We want to find the biaxial strain in the (111) plane at which CaS (rock salt) has a mean nearest-neighbour distance of 2.8472 Å, allowing 0.0020 Å either way. Each run is a calculation with PET-OMat-S in UPET. Runs are available at -1.6, -0.8, 0, +0.8 and +1.6 % and at no other settings.

To begin, we try 0 %. The result is 2.8582 Å.
Our current value is too high. Because stretching a crystal usually moves its atoms apart, the next run uses -0.8 %, and the result is 2.8481 Å.
This lies within the tolerance, so we are done.